We want the share of S replaced by Se at which TaSN (P4/nmm) has a mean nearest-neighbour distance of 2.3308 Å, give or take 0.0040 Å. I used PET-OMat-S in UPET 0.3.1 to find it. The runs are limited to 0, 25, 50, 75 and 100 %.

I started at 0 %. That gives 2.2899 Å. My first run sat at the very end of the available settings. Its value came out too low. So the search can only move in one direction. I ran 25 % next. The result is 2.3074 Å. The linear estimate from the last two runs is about 58 %. I used 50 %, the closest setting, and got 2.3332 Å. This is close enough to 2.3308 Å. The search ends after three runs.